The target is a mean nearest-neighbour distance of 2.3305 Å for BaZnSeO (Pm), within 0.0090 Å. We calculate with MACE-MPA-0 in MACE 0.3.16 to locate the share of Zn replaced by Cd that gives it. Runs are available at 0, 25, 50, 75 and 100 % and at no other setting.

The first run, at 100 %, gives 2.4508 Å. The opening run at the edge of the range returns a value above the target. That leaves settings on one side only, and 50 % comes next, with a result of 2.3659 Å. A straight line through the last two runs reaches the target at about 29 %. The nearest available setting, 25 %, gives 2.3247 Å. The value is close enough to the target, so the search concludes after three runs.